## Crystals with the zinc-blende structure: selection of a candidate by density

Which of 10 crystals with the zinc-blende structure has a density of 2.8 g/cm³, to within 0.1 g/cm³? To answer this, candidates are calculated one after another with MACE-MPA-0 in MACE.

Known values of the mean atomic mass are listed for each candidate in the table below.

```
candidate  mean atomic mass (u)
CrSi                         40
NiSi                         43
BiSb                        165
RbF                          52
BSb                          66
CuS                          48
PbSe                        143
MgO                          20
VN                           32
HgTe                        164
```

In earlier results for crystals with the zinc-blende structure, the crystals with a higher mean atomic mass mostly also have a higher density. The search makes use of this. The first candidate is PbSe, with a calculated density of 5.9 g/cm³. This is too high, so a crystal with a lower mean atomic mass is taken next. The choice is VN, with a mean atomic mass of 32 u, and it gives 5.2 g/cm³. Since the result is too high, the search moves to a lower mean atomic mass. The candidate MgO, whose mean atomic mass is 20 u, gives 2.7 g/cm³. The search among the crystals is therefore complete, with this crystal meeting the target of 2.8 g/cm³.